I wanted to find out which of 11 crystals that contain gallium had a band gap of 5.4 eV, within 0.1 eV. The candidates were calculated one at a time with PBE0 in VASP 6.6.1. The crystal structures used here had been relaxed beforehand with PBEsol. For all candidates, the mean atomic mass was already available, as shown in the table.

| candidate | structure | mean atomic mass (u) |
|---|---|---|
| Ga2InN3 | C222 | 49.4 |
| AlGaIn2O4 | P-3m1 | 48.8 |
| AlGaIn2As4 | Cm | 78.3 |
| AlGaIn2Sb4 | Pmm2 | 101.7 |
| GaAlP2 | Pmm2 | 39.7 |
| GaInBi2O6 | P-6m2 | 69.8 |
| AlGa3In2As6 | C222 | 76.3 |
| GaAl3N4 | P-43m | 25.8 |
| ScGaN2 | P-3m1 | 35.7 |
| Y2Sc6AlGaN10 | P1 | 34.2 |
| GaAlN2 | P-4m2 | 31.2 |

Since earlier results for crystals that contain gallium mostly paired a higher mean atomic mass with a smaller band gap, this was used to decide which candidate to try.

The first calculation was for AlGaIn2Sb4, and the result was 1.5 eV. This was too low, so a crystal with a lower mean atomic mass was chosen next: ScGaN2, whose mean atomic mass was 35.7 u. It gave 2.3 eV. The value was too low. The next candidate therefore had a lower mean atomic mass: GaAlN2, with 31.2 u, which gave 4.9 eV. Since the result was below the target, I moved to a lower mean atomic mass and took GaAl3N4 (25.8 u). This gave 5.4 eV. This crystal was therefore the one sought, found after four runs.